Finding the pressure that gives Na3CuI4 (R-3m) the lattice parameter a we want

At which pressure does Na3CuI4 (R-3m) reach a lattice parameter a of 4.33 Å, within 0.01 Å? We answer that by running MACE-MPA-0 calculations in MACE. We can only run it at 0, 0.5, 1, 1.5 and 2 GPa, so those are the settings to pick from.

First try: 0 GPa, which gives 4.42 Å.

We know that pressure usually shortens the lattice parameters. With the current value too high, the sensible next step is 1 GPa, and that gives 4.36 Å.

If you draw a straight line through the last two points, it reaches the target near 1.50 GPa. So we go to 1.5 GPa, the closest available, and get 4.33 Å.

So we're within the tolerance, and that ends the search.